Which of 11 crystals of space group Pmma that contain oxygen has a maximum zone-centre phonon frequency without LO shift of 869.81 cm⁻¹, within 20.00 cm⁻¹? We calculate the maximum zone-centre phonon frequency without LO shift one candidate at a time with MACE-MPA-0 in MACE.

Earlier calculations give the bulk modulus of each candidate:

```
candidate	bulk modulus (GPa)
Ca2SO	62.4
LaGeNO2	164.6
ReWO6	211.2
CaPbO2	47.2
AlHgNO	86.4
ZnCdSnO4	128.3
NbAlO4	46.7
MgZnSnO4	135.2
NbVO4	94.2
ZnGeSnO4	131.5
BaCuO2	83.4
```

The choice is guided by earlier results for crystals of space group Pmma that contain oxygen: those with a higher bulk modulus mostly have a higher maximum zone-centre phonon frequency without LO shift.

The calculation begins with NbAlO4 and yields 731.24 cm⁻¹. The value is too low. BaCuO2, with a higher bulk modulus (83.4 GPa), gives 462.37 cm⁻¹. The result of BaCuO2 moved away from the target, against the rule of thumb, so the bulk modulus is not all that counts. The search continues. To raise the result, the next candidate has a higher bulk modulus: LaGeNO2 at 164.6 GPa, yielding 864.47 cm⁻¹. The search stops here: this is the crystal sought.